### Finding the biaxial strain in the (0001) plane at which PtSb (NiAs type) reaches a target density

At what biaxial strain in the (0001) plane does PtSb (NiAs type) reach a density of 12.48 g/cm³, within 0.03 g/cm³? Calculations with r2SCAN in VASP 6.6.1 can answer that, as follows. Of all the settings one might want, only -2, -1, 0, +1 and +2 % can actually be computed.

The first run, at 0 %, gives 12.60 g/cm³.

So far the result is too high, and because stretching a crystal usually lowers its density, the search moves to +2 %. That run gives 12.30 g/cm³.

Fitting a straight line to the last two runs gives roughly +0.8 %. Taking the nearest available setting, +1 %, the result is 12.46 g/cm³.

That is within tolerance of the target, so the search stops here.